At which strain along [1-100] under uniaxial stress does Mg3Cd5 (P3m1) attain a volume per atom of 21.243 Å³, to within 0.020 Å³? This was determined from PBEsol calculations performed with VASP 6.6.1. Calculations are available only at the following settings: -3, -1.5, 0, +1.5 and +3 %.

We began at 0 %, which yields 21.056 Å³. Because stretching a crystal usually gives it more volume, a value that is too low indicates on which side the target lies. The next run was therefore made at +3 % and yielded 21.254 Å³. With the target of 21.243 Å³ reproduced within the tolerance, the search is complete. The exact target of 21.243 Å³ corresponds, by interpolation between the runs, to about +2.83 %.